The task was to identify which of 14 crystals that contain germanium has a shear modulus of 118 GPa within 3 GPa. The shear modulus was computed successively for individual candidates with MACE-MPA-0 in MACE 0.3.16. Earlier calculations provide the volume per atom for all candidates, as summarised below.

```
candidate,volume per atom (Å³)
ZrTaGe2 (P4/mmm),18.90
CoRu3Si2Ge2 (Pm),13.96
Si3Ge5Sn2C10 (C2),12.51
Ni3PdGe4 (Pm),14.42
PdWGe (P-62m),14.98
Fe4Si3Ge (R3),11.23
Ti2Co3Si3Ge (Amm2),13.13
HfWGe2O8 (Cmm2),11.09
NiPd3Ge4 (Cc),15.82
Si2Ge2SnPb (Cm),26.64
Ni4SiGe3 (I4mm),12.80
ZnGeSe3 (R-3),25.13
Ca3GeS (Pnma),28.36
NiPdGe (P3m1),14.31
```

Earlier results establish a tendency within crystals that contain germanium: those with a larger volume per atom mostly have a lower shear modulus. The candidates were chosen with this in mind.

The calculation for ZnGeSe3, taken first, gives 9 GPa. With the value below the target, the search moved to Fe4Si3Ge, a crystal with a smaller volume per atom (11.23 Å³), which gives 117 GPa. With the tolerance met, this crystal is identified as the one sought.